## Finding the strain along [100] under uniaxial stress that gives Sr2TiRuO6 (I4/m) the density we want

For Sr2TiRuO6 (I4/m), we look for the strain along [100] under uniaxial stress that brings the density to 5.81 g/cm³, within 0.01 g/cm³. Each run uses PBE in the unnamed plane-wave code. The settings we can actually compute are -4.5, -3, -1.5 and 0 %, and that is the full list.

Our first try is at 0 %, and it comes out at 5.69 g/cm³. Right now we are too low. Here the physics helps: stretching a crystal usually lowers its density. That points us to −3 %, which gives 5.77 g/cm³. The linear estimate from the last two runs puts the target at about −4.5 %. So we go to −4.5 %, the nearest setting we have, which gives 5.81 g/cm³. Close enough: the result sits within the tolerance, so the search ends here.